My aim was to find the biaxial strain in the (001) plane for which the density of Sc2GeTe2Se2 (I-4m2) comes to 5.116 g/cm³ with an accuracy of 0.020 g/cm³. I did this with PET-OMat-S in UPET. I could only run the calculations at -2, -1, 0, +1 and +2 %.

I started at -2 % and got 5.332 g/cm³. The value so far was too high. Since stretching a crystal usually lowers its density, I moved to -1 %, which gave 5.241 g/cm³.

A straight line through the last two runs reaches the target at about +0.4 %. The nearest setting I could use was 0 %, and it gave 5.152 g/cm³. The value was getting closer but had not reached the target yet. I therefore tried +1 %, a bit further on, which gave 5.066 g/cm³. I found no setting that works. The neighbouring settings 0 % and +1 % give results on either side of 5.116 g/cm³, yet both are outside the tolerance. Of the two, 0 % comes closest with 5.152 g/cm³, and a linear estimate puts the target at about +0.4 %.